## Dependence of the volume per atom of Hg2BiCl (R3m) on pressure

At which pressure does Hg2BiCl (R3m) reach a volume per atom of 36.219 Å³, within 0.200 Å³? This is determined by calculations with PBE in VASP. The permitted settings are 0, 0.5, 1 and 1.5 GPa. No other values can be requested.

Run 1: 0.5 GPa, result 37.338 Å³. Value so far: too high. Physically, pressure lowers the volume per atom. The search therefore moves to 1.5 GPa, with the result 35.194 Å³. A linear estimate based on the last two runs gives 1.02 GPa. The closest available setting is 1 GPa. It yields 36.323 Å³. This is within the tolerance, and the search ends.